Setting thickness of a film with (100) faces to reach a given ionisation energy in GeO2 (rutile)

Task: find the thickness of a film with (100) faces at which the ionisation energy of GeO2 (rutile) reaches 8.31 eV, within 0.01 eV. Calculations with PBEsol+D3(BJ) in GPAW. Structures relaxed beforehand with r2SCAN. Runs are available only at 4.4, 6.6, 8.9 and 11.1 Å.

Run 1, at 8.9 Å: 8.22 eV.

Below target, direction unknown from one point. Second run at 4.4 Å gives 8.45 eV.

Bracketed by 4.4 Å and 8.9 Å. Run at 6.6 Å, in between: 8.31 eV.

This is within the tolerance around the target of 8.31 eV, so the search ends here after three runs.